Target: a band gap of 1.150 eV ± 0.020 eV for Cs2CaSnBr6 (P4/mmm). Parameter varied: pressure. Method: PBE, Quantum ESPRESSO. The available settings are limited to 0, 0.5, 1 and 2 GPa, and each run uses one of these.

Starting at 0 GPa, the calculation yields 1.328 eV. The first run used an end setting of the range and its result was too high, so only settings on one side remain. The next is 1 GPa, which gives 1.156 eV. The value is within the tolerance, which ends the search after two runs.